Calculations with r2SCAN in VASP were used to find the pressure giving KAgBr2 (P-3m1) a band gap of 2.93 eV, within 0.01 eV. Runs were possible only at the following settings: 0, 1, 2 and 3 GPa.

The search began at 0 GPa, which gave 2.83 eV. With the first run already at the end of the available settings and its result too low, only one side was left to search. The run at 2 GPa followed and gave 2.93 eV. With this the target was reached within the tolerance. The search took two runs in total.